### Target lattice parameter c of GaN (wurtzite) and the corresponding pressure

A lattice parameter c of 5.1642 Å, within 0.0020 Å, was sought for GaN (wurtzite) by varying the pressure. All runs were performed with SCAN in VASP 6.6.1. Only the values 0, 1.5, 3, 4.5 and 6 GPa can be sampled in the calculations.

The search was begun at 1.5 GPa, where 5.1744 Å was obtained.

Because pressure usually shortens the lattice parameters, a value that is too high indicates on which side the next setting should lie. Accordingly, 4.5 GPa was tried, with a result of 5.1536 Å.

According to a straight line through the two latest results, the target lies at about 3.0 GPa. At 3 GPa, the nearest possible setting, 5.1631 Å was obtained.

This result is within the tolerance, so the search was concluded.